Among 14 crystals that contain tin, which one has a band gap close to 0.773 eV? We accept anything within 0.100 eV. Each run is an LAK calculation in VASP. The geometries were fixed in advance. They had been relaxed with r2SCAN. One thing is known in advance: the mean atomic mass. This table gives it for each candidate.

| candidate | structure | mean atomic mass (u) |
|---|---|---|
| Ni3Sn | Fm-3m | 74 |
| SnSiO4 | P2_1/c | 35 |
| ZrSn2 | Cmcm | 110 |
| Hf2TiSnC2O2 | Pm | 72 |
| Sr2HfSnO6 | C2/m | 57 |
| BaTi2SnO7 | Imma | 42 |
| Ge4SnPb | I-4m2 | 103 |
| WSnO5 | I4mm | 55 |
| SnPbTeSe | P4/nmm | 133 |
| PtSnSe | P2_13 | 131 |
| HfSnO4 | I4_1md | 60 |
| MgSn3C4N8 | R-3m | 34 |
| AgAu2Sn3 | P-6m2 | 143 |
| Si3Sn6C | Cm | 81 |

Earlier results give us a hint for crystals that contain tin. Those with a higher mean atomic mass mostly have a smaller band gap. We let this guide the choice.

Take Sr2HfSnO6 first. It gives 5.232 eV. The result is too high, so the next mean atomic mass should be higher. AgAu2Sn3 has 143 u. It gives 0.000 eV. Use the last two results for a linear estimate. It gives a mean atomic mass near 130 u. The best match left is PtSnSe, at 131 u, which gives 0.744 eV. This meets 0.773 eV within the tolerance. So the search has found its crystal.